Which biaxial strain in the (010) plane gives HfO2 (Pca2_1) a density of 10.61 g/cm³, within 0.02 g/cm³? Calculations with PBEsol in VASP 6.6.1 will tell us. Our options for the calculation are 0, +0.8, +1.6 and +2.4 %. Any answer has to be one of these.

The first run, at 0 %, gives 10.70 g/cm³.
Here is the reasoning. The value is too high, and stretching a crystal usually lowers its density. Following that, we pick +1.6 % and get 10.49 g/cm³.
Drawing a straight line through these two points, the target falls at roughly +0.69 %. We go to +0.8 %, the closest setting we can use, and get 10.60 g/cm³.
That is within the tolerance, so we stop.